## Finding the strain along [0001] under uniaxial stress that gives Ti2AlC (P6_3/mmc) the transverse strain we want

The question here is simple: which strain along [0001] under uniaxial stress gives Ti2AlC (P6_3/mmc) a transverse strain of -0.20 %, to within 0.04 %? We answer it step by step with SevenNet-l3i5 calculations in SevenNet 0.13.0. Only the following settings are available for the runs: -2, -1, +1 and +2 %.

Starting at -2 %, we obtain 0.47 %. With the value currently too high, we can use the fact that a crystal that is stretched in one direction usually shrinks across it. This points us to -1 %, which gives 0.23 %. The last two runs define a straight line, which crosses the target near +0.8 %. The closest setting on offer is +1 %. It gives -0.21 %. The result is close enough to the target value of -0.20 %, so no further runs are needed.